### Finding the biaxial strain in the (010) plane that gives MgSiN2 (Pna2_1) the wanted density

Here the target is a density of 3.05 g/cm³ for MgSiN2 (Pna2_1), within 0.01 g/cm³, and the quantity we vary is the biaxial strain in the (010) plane. Calculations are done with PBEsol in the unnamed code. Keep in mind that calculations are available only at -1, 0, +1 and +2 %, so the answer has to be one of these settings.

The calculation at +1 % comes out at 3.10 g/cm³.

So far the result is too high. Recall that stretching a crystal usually lowers its density. Following that, we try +2 % next and obtain 3.06 g/cm³. The result lies within the tolerance, and we are done.